Which of 11 films with (11-20) faces has a surface energy of 2.518 J/m², to within 0.090 J/m²? The surface energy is calculated with PBEsol in GPAW, one candidate at a time. From earlier calculations, the candidates have the following values of mean nearest-neighbour distance.

| candidate | crystal structure | film | mean nearest-neighbour distance (Å) |
|---|---|---|---|
| ZnCdSe2(11-20) | P3m1 | 8.3 Å | 2.4495 |
| MoSi3C4(11-20) | P3m1 | 7.7 Å | 1.8562 |
| NaInSe2(11-20) | R-3m | 4.0 Å | 2.6675 |
| Bi(11-20) | R-3m | 9.1 Å | 3.0328 |
| Al2InP3(11-20) | P3m1 | 5.9 Å | 2.3734 |
| ZnAlSbTe(11-20) | R3m | 6.5 Å | 2.6123 |
| GaInSb2(11-20) | P3m1 | 4.4 Å | 2.6467 |
| AlInO3(11-20) | R3c | 5.2 Å | 1.9156 |
| SrSi2(11-20) | CdI2 type | 9.9 Å | 2.6675 |
| RhRu(11-20) | WC type | 4.0 Å | 2.4639 |
| SnGeSiC(11-20) | P3m1 | 7.4 Å | 2.0500 |

For films with (11-20) faces, earlier results link a larger mean nearest-neighbour distance with a lower surface energy in most cases. That trend steers the choice of candidate.

SnGeSiC(11-20) is calculated first and gives 0.901 J/m². The result falls short. Choosing a smaller mean nearest-neighbour distance leads to MoSi3C4(11-20) (1.8562 Å), which gives 2.458 J/m². The crystal matches the target of 2.518 J/m², so no further crystals need checking.